# Finding the pressure that gives VReSe4 (P-6m2) the wanted density

The aim is to locate the pressure for which VReSe4 (P-6m2) has a density of 8.61 g/cm³, accurate to 0.04 g/cm³, and VASP calculations at the rev-vdW-DF2 level serve this purpose. It should be kept in mind that the available settings are limited to 0, 1.5, 3, 4.5 and 6 GPa.

A calculation at 0 GPa provides the starting value of 7.71 g/cm³.

The result so far was too low, and since pressure raises the density, the next run used 3 GPa, which gave 8.25 g/cm³.

Drawing a straight line through the last two points suggests roughly 5.0 GPa, so the run is made at the nearest setting, 4.5 GPa, which yields 8.43 g/cm³.

A linear estimate based on the two latest runs gives roughly 6.0 GPa, and the calculation at the closest available setting, 6 GPa, returns 8.58 g/cm³.

This value is within the tolerance of the target, so no further runs were needed, and the search was complete after four runs.